Target: a lattice parameter c of 13.66 Å for MgTiO3 (R-3), to within 0.01 Å, by varying the pressure. Calculations were done with PET-OMAD-S in UPET. Calculations can only be run at the following settings: 0, 2.5, 5 and 7.5 GPa.

We started at 0 GPa, which gives 13.84 Å. So far the result is too high, and pressure usually shortens the lattice parameters. That points to 2.5 GPa, which gives 13.75 Å. A straight line through the last two runs reaches the target at about 5.0 GPa. The nearest available setting is 5 GPa, which gives 13.66 Å. That meets the tolerance, and the search finishes after three runs.